This section determines, by HSE06 calculations in VASP 6.6.1, the biaxial strain in the (0001) plane that brings the band gap of GaSe (P-6m2) to 1.7 eV within 0.1 eV. The geometries were taken from a prior relaxation with PBE+D3(BJ). Only the settings 0, +1.2, +2.4 and +3.6 % can be computed.

The search begins at +1.2 %, where the value obtained is 1.4 eV. The value falls short of the target, and the direction of the dependence is not yet known. A second run at +2.4 % gives 1.1 eV. From the last two runs a linear estimate gives about 0.0 %, so the next run is at 0 %, the nearest setting to it. It returns 1.7 eV. The result, 1.7 eV at 0 %, lies within the tolerance. The search ends after three runs.